A search among crystals of space group P-43m that contain oxygen for a prescribed formation energy

Calculations with PBEsol, performed in GPAW for one candidate at a time, are used to find which of 9 crystals of space group P-43m that contain oxygen has a formation energy of -1.386 eV/atom to within 0.050 eV/atom.

The candidates and their volume per atom, as known from earlier calculations, are given in the table below.

| candidate | volume per atom (Å³) |
|---|---|
| Cd4SO3 | 17.872 |
| Ag4SO | 20.886 |
| Mg3CdO4 | 12.899 |
| NbCu3O4 | 16.640 |
| Na5Li3O4 | 12.189 |
| Zn3CdO4 | 12.746 |
| Cd4S3O | 22.181 |
| Cu4SO | 15.741 |
| MgCd3O4 | 14.929 |

Earlier results for crystals of space group P-43m that contain oxygen show that those with a larger volume per atom mostly have a higher formation energy. This guides the choice of candidates.

The search begins with Cu4SO, which gives -0.196 eV/atom. This is too high, so a crystal with a smaller volume per atom is taken next. The choice is Na5Li3O4, with a volume per atom of 12.189 Å³, and it gives -1.339 eV/atom. It is thus the crystal that was sought, and the search ends here.